Using LAMMPS 22 Jul 2025 with Stillinger-Weber, we search for the strain along [11-20] under uniaxial stress at which Zn2SeS (P3m1) has a uniaxial stress of 1.629 GPa, to within 0.200 GPa. Runs can be done at -2, -1, +1 and +2 %, but not at any setting in between or beyond.

The first run, at -1 %, gives -0.855 GPa. Physics helps here: more stretching needs more tensile stress. As the current value is too low, we move to +2 %. The result is 1.708 GPa. That meets the target of 1.629 GPa. The search is complete after two runs. Interpolation between the runs places exactly 1.629 GPa at about +1.91 %.